## Which of the films with (001) faces that contain oxygen comes closest to the target ionisation energy

We have been working through 16 films with (001) faces that contain oxygen to find one with an ionisation energy of 5.651 eV, within 0.100 eV, by calculating the ionisation energy of each candidate in turn with PBEsol in Quantum ESPRESSO. Earlier calculations have already given the mean nearest-neighbour distance for every candidate, and these values are collected in the following table.

```
candidate,crystal structure,film,mean nearest-neighbour distance (Å)
NaVO3(001),C2/c,8.3 Å,1.8195
Si3GeO8(001),Immm,9.1 Å,1.7541
HfTiO4(001),P2_1,10.1 Å,1.9617
TiO2(001),I4_1/amd,7.2 Å,1.9251
ZrO2(001),I4_1/amd,13.3 Å,2.0661
YNbO4(001),P2_1,5.3 Å,2.0116
MgTi2O5(001),Cmcm,15.0 Å,1.8557
MoPbO4(001),I4_1/a,6.0 Å,1.8891
KSbO2(001),C2/c,9.2 Å,2.1398
YTaO4(001),P2_1,10.6 Å,2.0214
LiNbO3(001),C2/c,4.9 Å,1.8520
Ba2ZrO4(001),I4/mmm,13.4 Å,2.2683
BaLa2HfO6(001),P2_1/c,17.4 Å,2.1832
CdSe2O5(001),C2/c,13.1 Å,1.7714
BeO(001),P4_2/mnm,10.8 Å,1.5885
SnO2(001),rutile,9.6 Å,2.0080
```

Earlier results for films with (001) faces that contain oxygen show that those with a larger mean nearest-neighbour distance mostly have a lower ionisation energy, and this was used to guide the choice of candidates.

1. For YNbO4(001), the first candidate, the ionisation energy turned out to be 3.621 eV.
2. The result was too low. We therefore chose a candidate with a smaller mean nearest-neighbour distance, Si3GeO8(001) with 1.7541 Å, and obtained 7.500 eV.
3. The last two results, joined by a straight line, suggest a mean nearest-neighbour distance of about 1.8768 Å. The nearest remaining candidate is MoPbO4(001) (1.8891 Å), for which we found 7.086 eV.
4. Since the value lay above the target, the next candidate was HfTiO4(001), which has a larger mean nearest-neighbour distance of 1.9617 Å, and its calculation returned 4.463 eV.
5. Drawing a straight line through the two most recent results points to a mean nearest-neighbour distance of roughly 1.9288 Å. Among the candidates left, TiO2(001) lies closest, at 1.9251 Å, and its calculation returned 6.265 eV.

After five runs, the search closes without finding the crystal it was looking for. The rule behind the search, applied to the results so far, calls for a mean nearest-neighbour distance between 1.9251 Å and 1.9617 Å, but no candidate that remains untried lies within those bounds. Of the crystals computed, TiO2(001) came closest, with 6.265 eV.